For BeO (P4_2/mnm), the share of O replaced by S is changed until the lattice parameter a is 5.3402 Å, within 0.1000 Å. All runs are done with r2SCAN in VASP. Only the values 0, 25, 87.5 and 100 % can be sampled in the calculations.

The starting point is 25 %. It gives 5.0102 Å. The value is too low. With one run, the direction is not yet known. A second run at 0 % gives 4.6121 Å.

The value moved away from the target. The next run goes the other way, to 100 %. It gives 5.9126 Å. The target lies between the results at 25 % and 100 %. The next run is at 87.5 %, between the two. It gives 5.7596 Å. The search stops here with no result within the tolerance. The neighbouring settings 25 % and 87.5 % bracket the target of 5.3402 Å. The closer one is 25 %, at 5.0102 Å. A linear estimate between them puts the target at about 53 %.